The goal is a band gap of 1.290 eV for VReS4 (single layer), give or take 0.030 eV. The question is what biaxial strain in its plane gets there. We use LDA (VWN) calculations in FLEUR to find out. The structures themselves were not relaxed here. That was done before, with r2SCAN. Runs were possible at a fixed set of settings only. These were -2, -1, 0, +1 and +2 %.

At 0 %, the calculation gives 1.090 eV. The result is below the target. We need a second point to learn the direction. At -1 %, we get 1.277 eV. That meets the target of 1.290 eV, so the search is over.